Using VASP and LAK, we sought the share of Cd replaced by Mg at which the band gap of Cd4Te2SeS (Pmm2) comes to 2.347 eV, with a tolerance of 0.070 eV. Relaxation of the structures was done earlier with PBEsol. The calculations are limited to 0, 25, 50, 75 and 100 %.

At 100 %, the starting value is 2.625 eV.

With the first run at an extreme setting and its value too high, the search can only continue to one side. 75 % gives 2.302 eV. That is within tolerance, so no further run is needed. The search took two runs.